Which of the crystals that contain tellurium meets the density target

Goal: find which of 11 crystals that contain tellurium has a density of 5.59 g/cm³, within 0.09 g/cm³. The density is calculated for one candidate at a time with LDA in CP2K.

The mean atomic mass is already known for every candidate and is listed below.

| candidate | structure | mean atomic mass (u) |
|---|---|---|
| Pb5Te3Se2 | C2/m | 158 |
| Sb2Te3 | Pnma | 125 |
| Al4TeSeS2 | P3m1 | 47 |
| MgSnTeSe | P4/mmm | 87 |
| Cu2HgSiTe4 | Ama2 | 108 |
| Mg2SbTe2 | P6_3/mmc | 85 |
| AlAgSb2Te5 | P3m1 | 113 |
| Cd2TeS | P3m1 | 96 |
| Zn6Te5Se | C2/m | 92 |
| TiMoTe2Se2 | Pm | 93 |
| FeTe2 | P6_3/mmc | 104 |

Among crystals that contain tellurium, a higher mean atomic mass has mostly gone with a higher density in earlier results, so that guides which candidate to try. The first candidate is TiMoTe2Se2. Its density comes out as 6.79 g/cm³. The value lies above the target. A lower mean atomic mass is called for, and Mg2SbTe2, at 85 u, gives 5.15 g/cm³. A straight line through the last two results puts the target at a mean atomic mass of about 87 u. Of those left, MgSnTeSe comes nearest (87 u) and gives 5.62 g/cm³. The search ends here, with this crystal as the answer.